Which of 9 crystals of space group P-6m2 has a volume per atom of 14.67 Å³, to within 0.60 Å³? To answer this, candidates are calculated one after another with rev-vdW-DF2, using VASP.

The table below gives the known mean atomic mass for every candidate.

| candidate | mean atomic mass (u) |
|---|---|
| ReTeS | 115.29 |
| VCoN2Cl2 | 34.80 |
| Al3B3PN5 | 17.87 |
| Ga2CuSiO6 | 32.71 |
| TaNbW2Te8 | 138.53 |
| ZrWTe4 | 130.91 |
| HfZnGa2O6 | 47.93 |
| MoTeSe | 100.84 |
| MoPF | 48.64 |

Earlier results for crystals of space group P-6m2 show that those with a higher mean atomic mass mostly have a larger volume per atom, and this guides the choice of candidates. The first candidate is HfZnGa2O6, whose volume per atom comes out as 11.79 Å³. Because the result is too low, a candidate with a higher mean atomic mass followed, namely MoPF with 48.64 u. The calculated value is 14.90 Å³. This identifies the crystal sought, and no further candidates need to be examined.